CrB2 (P6/mmm): finding the pressure that gives the wanted Fermi velocity

The task: find the pressure at which CrB2 (P6/mmm) has a Fermi velocity of 2.941 ×10⁵ m/s, within 0.010 ×10⁵ m/s. We use AM05 in VASP 6.6.1 for each run. Pick from 0, 4, 8 and 16 GPa. Those are the only settings we can run.

The first try is at 16 GPa, and it gives 3.196 ×10⁵ m/s. Since the first setting was at the end of the list and gave a value that is too high, the remaining settings all lie on one side. We take 4 GPa. The result is 3.019 ×10⁵ m/s. Draw a straight line through the last two results. It hits the target near -1.3 GPa. We run at 0 GPa, the closest setting we have, and get 2.948 ×10⁵ m/s. The search ends here, after three runs, since this result meets the target within the tolerance.